Search over biaxial strain in the (001) plane for a chosen volume per atom of ZnCd3Te4 (Cm)

For ZnCd3Te4 (Cm), the biaxial strain in the (001) plane giving a volume per atom of 32.5 Å³, to within 0.1 Å³, was sought through a series of calculations with LDA in SIESTA. At no setting other than -3, -1.5, 0, +1.5 and +3 % was a run possible.

Starting at 0 %, the calculation returned 32.1 Å³. The result up to this point was too low. Because stretching a crystal usually gives it more volume, the setting was changed to +3 %. This gave 32.8 Å³. The straight line through the two most recent results crossed the target near +1.7 %. At +1.5 %, the nearest available setting, the result was 32.5 Å³. The target of 32.5 Å³ was thereby met within the tolerance, and the search ended after three runs.